The search covered 11 crystals that contain tungsten, and the aim was a formation energy of −0.9355 eV/atom, within 0.0300 eV/atom. The formation energy was obtained for each candidate in turn with PBE+D3(BJ) in GPAW.

For each candidate, the volume per atom was available from previous calculations, as the table shows.

```
candidate           volume per atom (Å³)
NbW2MoSe5S3 (Pm)                    19.2
Nb2ReWS8 (P3m1)                     17.9
TaW2MoS8 (P3m1)                     17.7
Nb2W2TeSe7 (P3m1)                   20.9
TiW2MoS8 (P3m1)                     17.5
W3MoSe8 (P6_3/mmc)                  19.8
PtW3S8 (P-6m2)                      17.6
Re3WSe5S3 (Pm)                      18.7
TaNbW2Se3S5 (Pm)                    19.0
HfTaW2Se8 (P-6m2)                   21.2
W3MoTe7Se (Pm)                      23.8
```

In choosing among the candidates, use was made of earlier results for crystals that contain tungsten: those with a larger volume per atom had mostly shown a higher formation energy.

The first crystal calculated was W3MoSe8. Its formation energy came out at −0.5938 eV/atom.

Since the result was too high, the search moved to TiW2MoS8, a crystal with a smaller volume per atom of 17.5 Å³. Its value was −1.0468 eV/atom.

A straight line through the last two results put the target at a volume per atom of about 18.1 Å³. Of the candidates left, Nb2ReWS8 came nearest, at 17.9 Å³, and it gave −0.9323 eV/atom.

This crystal was therefore the one sought, and the search ended after three runs.